### Tuning the lattice parameter a of MoTeS (single layer) by share of S replaced by Se

This section reports on a search for the share of S replaced by Se at which MoTeS (single layer) attains a lattice parameter a of 3.3450 Å, with a tolerance of 0.0030 Å. All runs use PET-OMAD-S in UPET. The available settings are limited to 0, 25, 50, 75 and 100 %, and calculations at intermediate values are not possible.

The initial run was made at 75 % and produced 3.3617 Å. The result lies above the target. Since one run alone does not indicate the direction of change, a further calculation was performed at 50 %. It gave 3.3463 Å. This value agrees with the target of 3.3450 Å within the tolerance, and the search ends here.